The biaxial strain in the (001) plane is varied until the density of SiSn (Pmma), calculated with PBEsol in GPAW 26.7.0, lies within 0.009 g/cm³ of 4.693 g/cm³. The choice is limited to -2.4, -1.6, -0.8 and 0 %, since runs are possible only there.

The first result, at 0 %, is 4.582 g/cm³. The value so far is too low. Since stretching a crystal usually lowers its density, the next setting is -1.6 %, which gives 4.668 g/cm³. A straight line through the last two runs reaches the target at about -2.07 %. The nearest available setting, -2.4 %, gives 4.713 g/cm³. Between -2.4 % and -1.6 % no further setting exists, although the target of 4.693 g/cm³ falls between their results. Neither is close enough. -2.4 % comes closest, at 4.713 g/cm³, and a straight line through both results reaches the target at roughly -2.04 %.